Which of 9 crystals that contain germanium has a volume per atom of 14.8 Å³, within 0.6 Å³? We calculate the volume per atom for one candidate at a time, with r2SCAN+D3(BJ) in VASP 6.6.1.

The table gives the known mean atomic mass of each candidate.

| candidate | mean atomic mass (u) |
|---|---|
| GeSn2Se6 (C2/m) | 87 |
| Si3GeC4 (Pmm2) | 26 |
| GeSn3Se4S4 (P1) | 73 |
| MgGeAs2 (R-3m) | 62 |
| GeSe2 (CdI2 type) | 77 |
| GeSe2 (Ibam) | 77 |
| GeBr4 (P2_1/c) | 78 |
| GeSiC2 (P-6m2) | 31 |
| GeSnSe3S (Pm) | 77 |

For crystals that contain germanium, earlier results link the two properties: when the mean atomic mass is higher, the volume per atom is mostly larger. We choose candidates with this in mind.

The search begins with GeSn3Se4S4, at a volume per atom of 28.9 Å³.

This is too high. So we pick a crystal with a lower mean atomic mass: GeSiC2, with 31 u. It gives 15.0 Å³.

The answer is GeSiC2. It gives 15.0 Å³, after two runs in total.